### Biaxial strain in the (0001) plane as a means of setting the in-plane stress of MoSe2 (P6_3/mmc)

This study identifies, by calculation, the biaxial strain in the (0001) plane required for the in-plane stress of MoSe2 (P6_3/mmc) to equal 3.61 GPa within 0.40 GPa. All runs use LDA as implemented in Quantum ESPRESSO. The settings considered here are limited to -1.6, -0.8, +0.8 and +1.6 %.

An initial run at +0.8 % yields 1.82 GPa.

The present value is too low. Because more stretching needs more tensile stress, the appropriate next setting is +1.6 %, and this yields 3.56 GPa.

Agreement with 3.61 GPa is thus achieved within the tolerance, concluding the search after two runs.